Finding the biaxial strain in the (001) plane that gives WMoO6 (P2_1/m) a chosen effective hole mass

For WMoO6 (P2_1/m), the question is at which biaxial strain in the (001) plane the effective hole mass reaches 1.769 mₑ, within 0.006 mₑ. Calculations with rev-vdW-DF2 in VASP 6.6.1 answer it one run at a time. Only the following settings can be computed: 0, +0.75, +1.5 and +2.25 %.

Starting at +1.5 %, the calculation returns 1.786 mₑ. That is too high, and a single run does not show which way to move, so a second run is made at +2.25 %. It gives 1.843 mₑ. The last step went the wrong way, so the next run is at +0.75 %, on the other side. It gives 1.769 mₑ. The target of 1.769 mₑ has now been reached closely enough, and the search finishes after three runs.